The question is which strain along [11-20] under uniaxial stress brings the volume per atom of Ca2PI (R-3m) to 30.296 Å³, within 0.030 Å³. Calculations with PBE in VASP 6.6.1 answer it. The available settings are -1.2, 0, +1.2 and +2.4 %. No others can be run.

Run one is at 0 %. It gives 30.087 Å³. So far the result is too low. Since stretching a crystal usually gives it more volume, the next setting is +2.4 %. It gave 30.468 Å³.

Fitting a straight line to the last two points puts the target at about +1.3 %. The run at +1.2 %, the nearest option, gives 30.277 Å³. This matches the target within the tolerance. The search ends here.